At which biaxial strain in the (001) plane does the mean nearest-neighbour distance of Si3GeC2 (Imm2) come to 1.9868 Å, to within 0.0020 Å? Calculations with PET-OMat-S in UPET 0.3.1 are used to find out. Only the settings -4.5, -3, -1.5 and 0 % can be run.

A first calculation at -4.5 % yields 1.9584 Å. So far the value is too low. It is known that stretching a crystal usually moves its atoms apart. The next setting is therefore -3 %, which gives 1.9734 Å. A linear estimate from the last two points puts the target near -1.7 %. The run at -1.5 %, the closest available setting, gives 1.9857 Å. The deviation from the target is within the tolerance, which ends the search.

The table below gives the complete sequence of runs.

\begin{tabular}{lr}
\hline
strain (\%) & mean nearest-neighbour distance (Å) \\
\hline
-4.5 & 1.9584 \\
-3 & 1.9734 \\
-1.5 & 1.9857 \\
\hline
\end{tabular}